Selecting the strain along [001] under uniaxial stress for a given volume per atom in Na2CO3 (C2/m)

For Na2CO3 (C2/m), the strain along [001] under uniaxial stress is to be found at which the volume per atom equals 11.58 Å³ within 0.01 Å³. To this end, a series of calculations is performed in VASP 6.6.1 with PBEsol. Runs were possible at 0, +1, +2 and +3 % only, and the discussion below is confined to these settings.

The search begins at 0 %, where the result is 11.44 Å³. At +2 %, the calculation gives 11.58 Å³. This setting was selected because the preceding value was too low and because stretching a crystal usually gives it more volume. As this value is within the tolerance of the target, the search is concluded, having required two runs in total.